This section asks which biaxial strain in the (001) plane gives NbVP2 (Imm2) a Fermi velocity of 2.840 ×10⁵ m/s, within 0.020 ×10⁵ m/s. Each run is a revTPSS calculation in VASP 6.6.1. The structures used here come from a prior relaxation with PBE. Runs can be carried out at -4.5, -3, -1.5 and 0 % but not in between or beyond these settings.

At 0 %, the starting point, the result is 2.548 ×10⁵ m/s. With the first run already at an end of the range and its value too low, there was just one direction left to go. Moving that way to -3 % gave 2.840 ×10⁵ m/s. This is close enough to the target of 2.840 ×10⁵ m/s, within the tolerance, and the search ends after two runs.